We look for the share of Ir replaced by Co at which the density of Ir (fcc) reaches 16.258 g/cm³, within 0.600 g/cm³, and answer this with PET-OMat-S calculations in UPET. At present the workflow accepts just the settings 0, 25, 50, 75 and 100 %.

At 100 %, the first calculation yields 9.005 g/cm³.

Because the first run starts at the end of the available range and falls short of the target, the search continues only on the remaining side. Setting 50 % follows and yields 16.532 g/cm³. The result matches 16.258 g/cm³ within the tolerance, and the search stops after two runs.